**Matching the refractive index at 193 nm of Mg2C3 (Pnnm) to a goal through the pressure**

Using r2SCAN+rVV10 in VASP 6.6.1, we look for the pressure that brings the refractive index at 193 nm of Mg2C3 (Pnnm) to 1.20, with a tolerance of 0.01. The available settings are limited to 0, 3, 6 and 12 GPa.

Our first try is at 6 GPa, which gives 1.18. Too low so far. To see which way the value moves, we make a second run at 12 GPa, which gives 1.04.

The last step went the wrong way, so we try 3 GPa, on the other side. It gives 1.20. This lies within the tolerance around the target of 1.20, and the search stops after three runs.